At which biaxial strain in the (100) plane does the density of AlGaInP3 (Cm) reach 3.69 g/cm³, within 0.01 g/cm³? Calculations with PET-OMat-S in UPET answer this question. For this search, the permitted settings are -0.75, 0, +0.75 and +1.5 % and no others.

With the first setting, 0 %, the value is 3.74 g/cm³. Because stretching a crystal usually lowers its density, a value that is too high calls for a move toward +1.5 %. The run there gives 3.66 g/cm³. According to a straight line through the last two runs, about +0.94 % should meet the target. The run at +0.75 %, the closest setting, gives 3.70 g/cm³. That is close enough to 3.69 g/cm³, so the search stops after three runs.